Sought: a crystal among 8 crystals of two elements whose band gap is 3.52 eV, within 0.20 eV. The band gap is obtained with HSE06 in VASP, for one candidate at a time. The structures used here were obtained beforehand by relaxation with PBEsol. The following table gives the known mean atomic mass of each candidate.

```json
[
  {"candidate": "GeO2 (P4_2/mnm)", "mean atomic mass (u)": 35},
  {"candidate": "MgS (rock salt)", "mean atomic mass (u)": 28},
  {"candidate": "FeO (zinc blende)", "mean atomic mass (u)": 36},
  {"candidate": "SiSn4 (R-3m)", "mean atomic mass (u)": 101},
  {"candidate": "Ni3N (P6_322)", "mean atomic mass (u)": 48},
  {"candidate": "Na3Sb (P6_3/mmc)", "mean atomic mass (u)": 48},
  {"candidate": "CaCl2 (Pnnm)", "mean atomic mass (u)": 37},
  {"candidate": "Si3Ge4 (R3m)", "mean atomic mass (u)": 54}
]
```

A trend known from earlier results for crystals of two elements was used: a higher mean atomic mass mostly goes with a smaller band gap. The first candidate is Na3Sb, and its band gap comes out as 1.08 eV. Since the value is too low, a candidate with a lower mean atomic mass is chosen. MgS (28 u) gives 3.82 eV. The straight line through the two latest results indicates a mean atomic mass of about 30 u. Among those left, GeO2, at 35 u, is nearest. It yields 3.57 eV. The target of 3.52 eV is met by GeO2, with 3.57 eV.